The task is to find the biaxial strain in the (0001) plane at which SnS2 (P6_3mc) has a basal-plane lattice thermal conductivity at 300 K of 13.10 W/(m K), to within 0.30 W/(m K). The answer is sought through r2SCAN+D3(BJ) calculations in VASP. Runs can be performed only at -1, 0, +1 and +2 %.

Starting at 0 %, one obtains 15.64 W/(m K). With the value too high and only one run available, the direction is unknown, and a second run at -1 % returns 17.20 W/(m K). From the last two runs, a linear estimate puts the target at about +1.6 %. At +2 %, the nearest setting to this, the result is 12.09 W/(m K). A straight line through the last two runs reaches the target at about +1.4 %. The nearest available setting, +1 %, gives 13.68 W/(m K). Settings +1 % and +2 %, which are neighbours, give results either side of 13.10 W/(m K), and neither lies within the tolerance, so no setting is found. The closest result is that of +1 %, namely 13.68 W/(m K). A straight-line estimate puts the target at about +1.4 %.